The task is to find which of 17 crystals that contain copper has a bulk modulus of 95.96 GPa, give or take 4.00 GPa. Each candidate is calculated in turn with PET-OMAD-S, using UPET. The table below gives the volume per atom for each candidate, taken from earlier calculations.

| candidate | volume per atom (Å³) |
|---|---|
| Cu2Ag2TeSe (P4mm) | 18.13 |
| Li2CuSn (F-43m) | 14.95 |
| TiNbCu4 (Amm2) | 13.19 |
| In3CuSb2Se2 (P-4m2) | 28.98 |
| CdCu2SiSe4 (I-4) | 22.00 |
| ScCu (CsCl type) | 16.53 |
| GaCuSeS (P-4) | 19.80 |
| CuAgAu (I4mm) | 14.99 |
| LiZr4CuSb6 (I-42m) | 21.74 |
| Cu5PdAs2P2 (Fmm2) | 16.15 |
| Al3Cu (Cmmm) | 14.68 |
| ZnCu6Ge (P-6m2) | 11.98 |
| NiCu2 (Immm) | 10.92 |
| TiCu (CsCl type) | 13.99 |
| CuAg3Br4 (Pm-3m) | 21.86 |
| AlCuAg (C2/m) | 14.34 |
| ZnGaCu (Pmmm) | 15.46 |

The choice of candidates is guided by what earlier results show for crystals that contain copper: a larger volume per atom usually comes with a lower bulk modulus.

1. The first candidate is CuAg3Br4, whose bulk modulus comes out at 56.02 GPa.
2. To bring the value up toward the target, we take Cu5PdAs2P2, with a smaller volume per atom of 16.15 Å³. Its result is 96.02 GPa.

This result is within the tolerance, and so this crystal is the answer to the search.